Finding the pressure at which KNbO3 (R3m) reaches a wanted isotopically pure lattice thermal conductivity at 300 K

This search targets an isotopically pure lattice thermal conductivity at 300 K of 8.84 W/(m K) (within 0.09 W/(m K)) for KNbO3 (R3m), varying the pressure. All runs use PBEsol in VASP. Runs can be performed at 0, 2, 4 and 6 GPa, but not at any intermediate setting.

The first calculation, at 0 GPa, yields 8.23 W/(m K). Our first choice was an extreme setting, and its result was too low. All remaining candidates therefore lie on one side, and 2 GPa comes next, with a result of 8.85 W/(m K).

This is within the tolerance, so the search ends here after two runs. To hit 8.84 W/(m K) exactly, interpolation suggests a setting of about 1.97 GPa.